I want the biaxial strain in the (010) plane at which the mean nearest-neighbour distance of Ga5As2P3 (C2) reaches 2.347 Å, within 0.001 Å. I calculate it with PBEsol in VASP 6.6.1. I have no settings other than -3, -2, -1 and 0 % to work with.

The first run, at -2 %, gives 2.356 Å. The value so far is too high. Since stretching a crystal usually moves its atoms apart, I moved to -3 %, which gave 2.347 Å. That meets the target of 2.347 Å, and I end the search.